### Band gap across crystals of space group Aem2: search for a target value

This search looks through 13 crystals of space group Aem2 for a band gap of 0.740 eV, within 0.050 eV. I ran r2SCAN calculations in VASP for one candidate after another. I list the candidates with their mean atomic mass, which was available before the search.

\begin{tabular}{lr}
\hline
candidate & mean atomic mass (u) \\
\hline
Al3In3Sb2AsP3 & 70 \\
MgAg2SnTe4 & 109 \\
ZnBeGeSnP4 & 49 \\
CdCu2SnTe4 & 109 \\
Al2CuAgTe4 & 92 \\
AlGaInBiSb4 & 113 \\
GaCuSiSe4 & 68 \\
GaHg & 135 \\
Zn2GeSnAs4 & 78 \\
InH3NF3 & 24 \\
Cu2HgGeTe4 & 114 \\
ZnCu2PbTe4 & 114 \\
AlGaIn2N4 & 48 \\
\hline
\end{tabular}

I guide the choice by a trend seen in earlier results for crystals of space group Aem2: those with a higher mean atomic mass mostly have a smaller band gap.

My first calculation was for GaCuSiSe4. It gave 0.677 eV. To bring the value up, I picked ZnBeGeSnP4, with a lower mean atomic mass (49 u), and got 0.735 eV. That matches the target of 0.740 eV within the tolerance, so this is the crystal I was after.